The question is at which pressure the volume per atom of ZnIn2SnO6 (P-6m2) reaches 12.57 Å³, within 0.02 Å³. I answer it with PBEsol calculations in the unnamed code. My calculations are restricted to the settings 0, 1.5, 3 and 4.5 GPa, so I cannot evaluate any value in between.

I begin with a run at 0 GPa and obtain 12.69 Å³. So far the value is too high. It is known that pressure lowers the volume per atom. I therefore choose 1.5 GPa as the next setting and obtain 12.57 Å³. This is close enough to 12.57 Å³, so no further run is needed.